The question is at which share of Te replaced by Se the lattice parameter c of IrTe2 (C2/m) reaches 5.0879 Å, within 0.0200 Å. I answered it with PET-OMat-S calculations in UPET. Keep in mind that runs are only possible at 0, 16.7, 50, 83.3 and 100 %, so the answer has to be one of those settings.

The first setting tried is 50 %, which gives 5.2383 Å. That's too high, and from one run there's no telling which way to go, so the second run is at 83.3 %. It gives 5.1739 Å.

That was a step in the right direction but too small. At 100 %, further on, the result is 5.0756 Å. That's within the tolerance, so the search is done. Between the calculated settings, interpolation puts exactly 5.0879 Å at around 97.9 %.

Here is the complete set of runs in the order they were made:

| share replaced (%) | c (Å) |
|---|---|
| 50 | 5.2383 |
| 83.3 | 5.1739 |
| 100 | 5.0756 |